## The pressure required for a given basal-plane product of resistivity and mean free path of MoSi2 (I4/mmm)

The aim is to establish the pressure for which the basal-plane product of resistivity and mean free path of MoSi2 (I4/mmm) lies within 0.200 ×10⁻¹⁶ Ω m² of 64.068 ×10⁻¹⁶ Ω m². To this end, runs at several settings were made with r2SCAN in the unnamed plane-wave code. Only the settings 0, 3, 6 and 12 GPa are accessible to calculation.

The first run, at 0 GPa, gives 65.296 ×10⁻¹⁶ Ω m². The search began at a setting at the edge of the range, where the value proved too high. This leaves settings on a single side, of which 3 GPa comes next. Its result is 64.110 ×10⁻¹⁶ Ω m². This result agrees with the target of 64.068 ×10⁻¹⁶ Ω m² within the tolerance, and the search ends after two runs.